One at a time, 16 crystals that contain zinc are calculated with r2SCAN in the unnamed code until one shows a transverse speed of sound of 2.513 km/s, within 0.070 km/s. Already known for each candidate is the mean atomic mass, given in the following table.

| candidate | structure | mean atomic mass (u) |
|---|---|---|
| ZnHgSe2 | P6_3mc | 105.98 |
| MgZn2O3 | P6_3mc | 33.84 |
| ZnAlSeN | R3m | 46.34 |
| ZnCd3Se4 | P-43m | 89.81 |
| MgZnSe2 | P3m1 | 61.91 |
| ZnHg2TeS2 | Imm2 | 109.71 |
| ZnAlSbSe | R3m | 73.27 |
| Zn3TeSeS | P3m1 | 72.46 |
| ZnHg4S5 | I-4m2 | 102.80 |
| Zn3TeS2 | P3m1 | 64.64 |
| ScZnAlO4 | Imma | 28.76 |
| ZnTe | rock salt | 96.49 |
| ZnGa2CdCu2S6 | P1 | 53.06 |
| NbZn2 | cubic Laves | 74.56 |
| MgZnO2 | P3m1 | 30.42 |
| HgZnTe2 | P-4m2 | 130.29 |

Among crystals that contain zinc, a higher mean atomic mass has mostly gone with a lower transverse speed of sound in earlier results, and this guides the search.

The search starts with ZnHg2TeS2, which gives 1.647 km/s.

Since the result is too low, the next candidate has a lower mean atomic mass. This is ZnAlSbSe, at 73.27 u, and it gives 2.556 km/s.

Since this is within the tolerance of the target value, this crystal is the one that was looked for, found after two runs.